Search for a target defect formation energy among point defects in crystals that contain molybdenum

Among 9 point defects in crystals that contain molybdenum, one with a defect formation energy of 0.58 eV within 0.10 eV is sought. Each candidate is calculated separately using MACE-MPA-0 in MACE.

Earlier calculations provide the maximum shift of a host atom for all candidates, as listed below.

```json
[
  {"candidate": "Cs2MoCl6", "crystal structure": "Fm-3m", "defect": "Mo vacancy, cell of 35 atoms", "max. shift of a host atom (Å)": 0.7},
  {"candidate": "Ru6WMo", "crystal structure": "P-6m2", "defect": "W-on-Ru antisite (site 1 of 2), cell of 24 atoms", "max. shift of a host atom (Å)": 0.1},
  {"candidate": "WMo3N4", "crystal structure": "P-3m1", "defect": "Mo-on-W antisite, cell of 32 atoms", "max. shift of a host atom (Å)": 0.0},
  {"candidate": "WMo3N2", "crystal structure": "Pmm2", "defect": "W vacancy (site 1 of 2), cell of 23 atoms", "max. shift of a host atom (Å)": 0.2},
  {"candidate": "AlW3Mo2N6", "crystal structure": "Cm", "defect": "Mo vacancy (site 2 of 2), cell of 35 atoms", "max. shift of a host atom (Å)": 0.1},
  {"candidate": "CrMo3N4", "crystal structure": "P-3m1", "defect": "N interstitial, cell of 33 atoms", "max. shift of a host atom (Å)": 0.4},
  {"candidate": "HfCo4Mo", "crystal structure": "F-43m", "defect": "Co vacancy, cell of 23 atoms", "max. shift of a host atom (Å)": 0.2},
  {"candidate": "W2MoN3", "crystal structure": "P-6m2", "defect": "Mo vacancy, +2% biaxial strain in the (0001) plane, cell of 23 atoms", "max. shift of a host atom (Å)": 0.1},
  {"candidate": "TaMoC2", "crystal structure": "P-6m2", "defect": "C vacancy, cell of 35 atoms", "max. shift of a host atom (Å)": 0.1}
]
```

For point defects in crystals that contain molybdenum, earlier results indicate that the defect formation energy is mostly higher when the maximum shift of a host atom is larger. This rule guided the next choice. Starting with the W vacancy in WMo3N2, the calculated defect formation energy is 0.93 eV. The result is too high, so a crystal with a smaller maximum shift of a host atom is chosen next: the W-on-Ru antisite in Ru6WMo, with 0.1 Å. It gives 0.57 eV. With this result the search is complete: this crystal is the one required.